Setting the lattice parameter c of In5Ni6Cu (Pmm2) through the share of In replaced by Au

Runs with PET-OMat-S in UPET are to find the share of In replaced by Au at which the lattice parameter c of In5Ni6Cu (Pmm2) is 8.7424 Å, within 0.0040 Å. Runs are possible only at 0, 40, 60, 80 and 100 %.

The first setting, 60 %, gives 8.8336 Å. Above target, direction unknown. Second run at 80 %: 8.7544 Å.

Not yet there, so further on to 100 %: 8.7432 Å. This is within tolerance, and the search ends after three runs.